Calculations with PBEsol in Quantum ESPRESSO are used to find which of 17 films that contain germanium has an ionisation energy of 5.55 eV to within 0.10 eV, treating one candidate at a time.

The mean nearest-neighbour distance of each candidate is known from earlier calculations and is listed below.

| candidate | crystal structure | film | mean nearest-neighbour distance (Å) |
|---|---|---|---|
| ZrGeSO3(001) | – | 10 Å, S at the surface | 1.9146 |
| Ge3N4(0001) | P6_3/m | 6.2 Å | 1.7833 |
| Ge2SnTe2Se(11-20) | P3m1 | 6.3 Å | 2.6520 |
| TiGeO4(010) | Cmmm | 9.6 Å | 1.8804 |
| Si2GeN4(010) | P2_1/m | 5.9 Å | 1.6915 |
| SiGeN2O(001) | P2_1 | 14.4 Å | 1.7001 |
| Al4GeO8(001) | C2/m | 7.6 Å | 1.7875 |
| ZnGeN2(010) | P2_1/c | 12.7 Å | 1.8687 |
| Al2SiGeO7(010) | Cm | 11.8 Å | 1.7158 |
| Sc2GeTe3Se(100) | Imm2 | 14.3 Å | 2.6992 |
| Mg2Ge3O8(100) | C2/m | 14.6 Å | 1.8926 |
| TiPtGe2(100) | Pmn2_1 | 3.7 Å | 2.4664 |
| Al2Ge2O7(001) | C2/c | 13.7 Å | 1.7488 |
| Ti2NiPtGe2(11-20) | R3m | 8.1 Å | 2.3892 |
| Sc2HfGeO7(010) | Cm | 13.2 Å | 1.8791 |
| VGe2Sb(11-20) | R3m | 3.6 Å | 2.4093 |
| MgGeN2(010) | Pna2_1 | 16.6 Å | 1.8935 |

In earlier results for films that contain germanium, the mean nearest-neighbour distances and ionisation energies mostly move in opposite directions: a larger mean nearest-neighbour distance goes with a lower ionisation energy. The search draws on this. The first candidate is Si2GeN4(010), with a calculated ionisation energy of 6.23 eV. Since the value exceeds the target, the next candidate should have a larger mean nearest-neighbour distance. The calculation for MgGeN2(010), whose mean nearest-neighbour distance is 1.8935 Å, gives 5.54 eV. The result matches the target of 5.55 eV within the tolerance, so this crystal is the one sought, found after two runs.